**Picking one of the crystals of space group Cm by its Young's modulus**

We want to find, among 14 crystals of space group Cm, one whose Young's modulus is 96.8 GPa to within 10.0 GPa. Each candidate is calculated in turn with r2SCAN in VASP. Earlier calculations already give the volume per atom of each candidate, as listed in the table below.

```
candidate       volume per atom (Å³)
GaAlN2                         10.91
Ga3InN4                        12.43
GaAl3N4                        10.65
GaAgHg2Se3S                    26.28
GaIn2AsP2                      24.67
AlGa2InSb4                     30.53
AlGa2Cd3As3Se3                 25.48
Cu2HgSiTe3S                    25.70
YScC3N6                        11.87
Mg4Te3S                        30.57
Mg2TeS                         27.58
Al2GaCd3As3Se3                 25.44
B3SbAsP                        14.30
In2CdSnAs3P                    27.70
```

For crystals of space group Cm, earlier results suggest that the volume per atom and the Young's modulus mostly move in opposite directions, so those with a larger volume per atom tend to have a lower Young's modulus. This guides the choice. The first candidate is AlGa2Cd3As3Se3, and its Young's modulus comes out as 74.1 GPa. Because the result is too low, we choose GaIn2AsP2 next, whose volume per atom of 24.67 Å³ is smaller. Its value is 95.9 GPa. With this result the search is complete, as this crystal is the one we set out to find.